We seek the strain along [001] under uniaxial stress at which TiW (Cmmm) has a density of 11.80 g/cm³, within 0.01 g/cm³. The answer comes from PBE calculations in VASP. We can compute results at 0, +1.2, +2.4 and +3.6 %, and at no other setting.

A first run at +3.6 % gives 11.72 g/cm³. The current result is too low. Because stretching a crystal usually lowers its density, the search turned to +2.4 %, which gave 11.78 g/cm³. The direction was right, the step too short. A run at 0 % goes further and gives 11.90 g/cm³. The target lies between the results at 0 % and +2.4 %. The next run is at +1.2 %, between the two. It gives 11.84 g/cm³. The search ends without a match. The settings +1.2 % and +2.4 % are neighbours, and the target of 11.80 g/cm³ lies between their results. Neither result is within the tolerance. The closest is +2.4 %, with 11.78 g/cm³. A straight line between the two results reaches the target at about +2.0 %.